## Among crystals of space group Pm that contain phosphorus, a crystal with the wanted formation energy

The question for this entry: which of 13 crystals of space group Pm that contain phosphorus has a formation energy of −0.91 eV/atom, within 0.08 eV/atom? We calculate the formation energy with PBE in SIESTA, one candidate at a time. For each candidate, the volume per atom is known from earlier calculations and is given in the following table.

```
candidate       volume per atom (Å³)
In8Sb3P5                       30.33
Ta2NbMoP4                      15.92
Rb2Cd8As5P                     27.80
In4Sb2AsP                      32.30
Si5GeP8                        20.83
TaNbP2O10                      13.41
Ta2Nb2AsP3                     16.44
Al2Ga6Sb2AsP5                  23.82
AlIn3As2P2                     26.59
Al3Ga2In3As6P2                 25.36
Li6AsPO8                       10.60
Al4SbAs2P                      24.73
Al5Ga2InAs6P2                  23.91
```

A useful guide for crystals of space group Pm that contain phosphorus: in earlier results, a larger volume per atom mostly came with a higher formation energy. We choose candidates with this in mind.

We begin with Al3Ga2In3As6P2 and obtain −0.37 eV/atom. Too high. The next candidate is Al2Ga6Sb2AsP5, with a smaller volume per atom of 23.82 Å³, and it gives −0.33 eV/atom. This goes against our rule of thumb: Al2Ga6Sb2AsP5 took us away from the target. So the volume per atom is only a rough guide, and the search goes on. To bring the value down we choose a smaller volume per atom: Ta2Nb2AsP3 has 16.44 Å³ and gives −0.88 eV/atom. The result lies within the tolerance, so this crystal is the one we wanted.